The aim is to find the biaxial strain in the (0001) plane at which CaZnO2 (P3m1) has a band gap of 4.93 eV, to within 0.02 eV. Calculations use PBE0@PBE in GPAW 26.7.0. Structures were taken from an earlier relaxation with PBEsol. Calculations can be done at -2, -1, 0, +1 and +2 % only.

The search begins at +2 %, which gives 4.54 eV. The first run was at an end of the available range, and the result came out too low. This leaves settings on one side only. The next choice is +1 %, which gives 4.66 eV. A straight line through the last two runs reaches the target at about -1.2 %. The nearest available setting is -1 %. It gives 4.85 eV. From a straight line through the last two points, the target lies at about -1.8 %. The run at -2 % gives 4.92 eV. This lies within the tolerance. The search stops here, after four runs.